Minimum optical phonon frequency of AlAu2 (I4/mmm) as a function of strain along [001] under uniaxial stress

We seek the strain along [001] under uniaxial stress at which AlAu2 (I4/mmm) has a minimum optical phonon frequency of 96.9 cm⁻¹, to within 0.4 cm⁻¹. The minimum optical phonon frequency is calculated with PBEsol using the unnamed code. Consider only -3, -2, -1 and 0 %, since runs at any other setting are not possible here.

The first run, at 0 %, gives 91.4 cm⁻¹. At the outermost setting the value is too low. The remaining candidates all lie on one side, and the next is −2 %. This run gives 97.1 cm⁻¹.

This lies within the tolerance, and the search ends. The exact value 96.9 cm⁻¹ corresponds, by interpolation between runs, to about −1.93 %.